We look for the strain along [010] under uniaxial stress at which Ni3B (Pnma) has a transverse strain of 0.8 %, within 0.1 %, and run r2SCAN calculations in VASP to find it. Runs exist only at the following settings: -2.4, -1.2, +1.2 and +2.4 %.

The first run, at +2.4 %, gives −0.8 %. The value so far is too low. Since a crystal that is stretched in one direction usually shrinks across it, the search moves to +1.2 %, which gives −0.4 %. A straight line through the two latest runs hits the target at roughly −2.4 %. At −2.4 %, the nearest available setting, the result is 0.9 %. This lies within the tolerance, so the search stops.